## Finding the biaxial strain in the (0001) plane that gives BN (P-6m2) a chosen volume per atom

The target is a volume per atom of 9.108 Å³ for BN (P-6m2), within 0.030 Å³, and the variable to adjust is the biaxial strain in the (0001) plane. Each run was a calculation with GFN1-xTB in tblite. Because the available runs cover just -1.6, -0.8, 0, +0.8 and +1.6 %, the question can only be answered to the resolution of these settings.

I started at 0 %, which gives 9.260 Å³. It is known that stretching a crystal usually gives it more volume. As the result up to this point was too high, this pointed towards −1.6 %, which gave 8.992 Å³. A linear estimate from the last two runs puts the target at roughly −0.91 %, so the next run was at −0.8 %, the closest setting available. It gives 9.117 Å³. This is close enough to 9.108 Å³ to meet the tolerance, and so the search ended.

The runs are set out below in the order they were done.

<table>
<tr><th>strain (%)</th><th>volume per atom (Å³)</th></tr>
<tr><td>0</td><td>9.260</td></tr>
<tr><td>−1.6</td><td>8.992</td></tr>
<tr><td>−0.8</td><td>9.117</td></tr>
</table>